**Looking through crystals that contain nitrogen for a target value of effective hole mass**

Question: which of 14 crystals that contain nitrogen has an effective hole mass of 1.330 mₑ, within 0.050 mₑ? The effective hole mass is calculated for one candidate at a time, with TPSS in VASP. Relaxation of the structures was done separately, with r2SCAN, before the runs listed here.

Earlier calculations give the band gap of each candidate:

```
candidate           band gap (eV)
Hf3Ge3N8 (P-6)               1.70
ScInN2 (P2/m)                1.58
ZnSiN2 (R3m)                 0.77
Al5InP4N2 (Pm)               0.60
ScGa5N6 (P3m1)               2.01
Li14P2N6O3 (P-3)             3.91
Sc2Al3InN6 (Cm)              1.81
TaCuN2 (R-3m)                0.54
TaAgN2 (R-3m)                0.85
YAl4InN6 (Cm)                2.32
YScAl4N6 (Cm)                2.54
GaAl3N4 (Cc)                 3.26
Y2ScAl8InN12 (Cm)            2.77
Al8SbAs4PN2 (Fmm2)           0.56
```

Earlier results for crystals that contain nitrogen show that those with a larger band gap mostly have a larger effective hole mass. This guides the choice.

Beginning with TaCuN2 gives 0.326 mₑ.

To bring the value up, YAl4InN6 is chosen (band gap 2.32 eV, larger). Result: 1.348 mₑ.

It meets the target of 1.330 mₑ. This is the crystal sought.